Calculations with SevenNet-l3i5, run in SevenNet 0.13.0, are used here to find the share of Sb replaced by As that brings the mean nearest-neighbour distance of GaIn5Sb5P (Cm) to 2.688 Å within 0.007 Å. The search is confined to 0, 20, 60, 80 and 100 %, as these are the only settings at which runs can be made.

A first calculation is made at 80 %. It returns 2.609 Å. This lies below the target. A second run at 100 % is needed to find the direction, and it gives 2.585 Å.

Going by a straight line through the last two runs, the target should be near 14 %. The nearest setting, 20 %, produces 2.685 Å. That meets the target within the tolerance, so no further runs are needed.